To locate the biaxial strain in the (0001) plane at which Zn2TeS (R3m) attains an in-plane stress of 1.926 GPa within 0.200 GPa, we performed PET-OMAD-S calculations in UPET at several settings. Within the present set of calculations, the setting can take only the values -1.6, -0.8, +0.8 and +1.6 %, and values in between are not accessible.

Starting at −0.8 %, we obtain −0.933 GPa. As the current result is too low and more stretching needs more tensile stress, the search continues on the side this indicates, with +0.8 %. That run gives 0.913 GPa. The linear estimate from the last two runs places the target at roughly +1.68 %, so the next run is made at +1.6 %, the nearest setting available. It gives 1.822 GPa. The result therefore agrees with the target of 1.926 GPa within the tolerance, and no further runs are needed.